We sought the pressure at which the density of WO3 (ReO3 type) reached 7.341 g/cm³ to within 0.020 g/cm³, using LDA calculations in Quantum ESPRESSO. Runs were possible only at 0, 5, 10 and 20 GPa.

We started at 0 GPa, which gave 7.084 g/cm³.

The value was too low. Since pressure raises the density, the next run used 5 GPa, which gave 7.215 g/cm³.

A linear estimate from the last two runs put the target near 9.8 GPa, so we ran at 10 GPa, the closest setting available. It gave 7.339 g/cm³.

This met the target: at 10 GPa, the result was 7.339 g/cm³, reached in three runs.